## Which strain along [0001] under uniaxial stress gives WC (WC type) the wanted phonon-limited resistivity at 300 K

Goal: a phonon-limited resistivity at 300 K of 13.26 μΩ cm for WC (WC type), within 0.06 μΩ cm, by choice of strain along [0001] under uniaxial stress. The runs are done with r2SCAN in the unnamed plane-wave code. Only the settings -2.4, -1.2, 0, +1.2 and +2.4 % are available for runs.

At 0 %, the first calculation yields 12.83 μΩ cm.

Too low, but a single point does not tell the direction. The second run, at +1.2 %, gives 13.11 μΩ cm.

A straight line through the last two points hits the target at about +1.8 %. At +2.4 %, the closest available, we obtain 13.27 μΩ cm.

This falls within the tolerance. The search is complete after three runs.